The task is to find the biaxial strain in the plane normal to [001] at which CdI2 (CdI2 type) has a pressure of 0.71 GPa, within 0.10 GPa. The calculations use PBE+D3(BJ) in the unnamed code. Runs are possible only at -2.12, -0.58, -0.57 and +4.29 %.

The search starts at -0.57 %. The result is 0.20 GPa. So far the value is too low. It is known that stretching a crystal lowers the pressure in it. This points to -0.58 % as the next setting. The result is 0.21 GPa.

The last step went the right way, but not far enough. The next run goes further, to -2.12 %. It gives 0.78 GPa. This is within the tolerance of the target. The search ends with three runs in total. An exact value of 0.71 GPa would lie at about -1.9309 %, by interpolation between the runs.